Calculations with PBEsol in VASP are used to find the biaxial strain in the (001) plane at which BaTi2PbO6 (Amm2) has a density of 7.15 g/cm³. A deviation of up to 0.01 g/cm³ is accepted. Only -1.5, -0.75, 0, +0.75 and +1.5 % are possible as settings for the runs.

The first run, at 0 %, gives 7.07 g/cm³.
So far the result is too low. It is known that stretching a crystal usually lowers its density. This points to -0.75 % as the next setting, which gives 7.15 g/cm³.
This is within the tolerance, and the search ends after two runs.